**Finding the pressure that gives ReO3 (ReO3 type) the lattice parameter a I want**

The question is at which pressure the lattice parameter a of ReO3 (ReO3 type) reaches 3.67 Å, within 0.01 Å, and SCAN calculations in GPAW 26.7.0 are used to find it. The choice is restricted to 0, 5, 10 and 15 GPa, since those are the only settings at which runs can be made.

The search begins at 5 GPa, which gives 3.71 Å. At this point the result is too high. We know that pressure usually shortens the lattice parameters, so the search moves to 10 GPa, and that run gives 3.69 Å.

From a straight line through the last two runs, the target should be met at around 15.0 GPa. The closest setting is 15 GPa, and it gives 3.67 Å. The result is within the tolerance, which ends the search after three runs.

Here is the full list of runs, in the same order as I went through them above.

| pressure (GPa) | a (Å) |
|---|---|
| 5 | 3.71 |
| 10 | 3.69 |
| 15 | 3.67 |